I searched for the strain along [0001] under uniaxial stress at which the volume per atom of BaInAuAs2 (P3m1) is 27.4 Å³, give or take 0.1 Å³, using PBEsol in GPAW. Only -3, -1.5, 0, +1.5 and +3 % are available as settings for these runs.

The first run, at 0 %, gave 27.1 Å³. With the current value too low, and given that stretching a crystal usually gives it more volume, the sensible next step was +3 %. It produced 27.6 Å³. The last two runs, joined by a straight line, point to roughly +1.8 %. I used +1.5 %, the closest available, and it gave 27.4 Å³. This lands close enough to the target of 27.4 Å³, and the search ended after three runs.